### Adjusting the biaxial strain in the (001) plane to reach a wanted volume per atom in Al3CuP2Se2 (P-4m2)

We want the biaxial strain in the (001) plane at which Al3CuP2Se2 (P-4m2) has a volume per atom of 21.19 Å³. A deviation of up to 0.03 Å³ is acceptable. The calculations use PBEsol in the unnamed plane-wave code. Only the settings -1, 0, +1 and +2 % are available for the calculations.

The first run is at 0 %. It gives 20.86 Å³. The value so far is too low. We know that stretching a crystal usually gives it more volume. This tells us which side to search. The next setting is +2 %, and it gives 21.19 Å³. The tolerance is met. The search took two runs.